## Finding the share of Se replaced by S at which RbBSe3 (P2_1/c) reaches a wanted volume per atom

This search targets a volume per atom of 23.36 Å³ (within 0.20 Å³) for RbBSe3 (P2_1/c), varying the share of Se replaced by S. All runs use PBEsol in GPAW. Runs can be performed at 0, 25, 58.3, 83.3 and 100 %, but not at any intermediate setting.

Our first run is at 0 % and gives 26.31 Å³. Starting from an extreme setting, the first result came out too high. This leaves the settings on one side only, and the next run, with 58.3 %, yields 24.14 Å³. The last two runs suggest, on a straight line, a setting of about 79 %. We use 83.3 % and get 23.43 Å³. This is within the tolerance, so the search ends here after three runs.